At which biaxial strain in the (010) plane does the mean nearest-neighbour distance of BaV2Cu3H2O10 (C2/m) come to 1.6366 Å, within 0.0008 Å? We answer this with PBE calculations in SIESTA 5.4.2. Calculations are available only at -1, 0, +1 and +2 %.

The first run, at 0 %, gives 1.6415 Å.

It is known that stretching a crystal usually moves its atoms apart. As the result was too high, the search moved to -1 % and obtained 1.6366 Å. The result meets the target of 1.6366 Å within the tolerance, ending the search after two runs.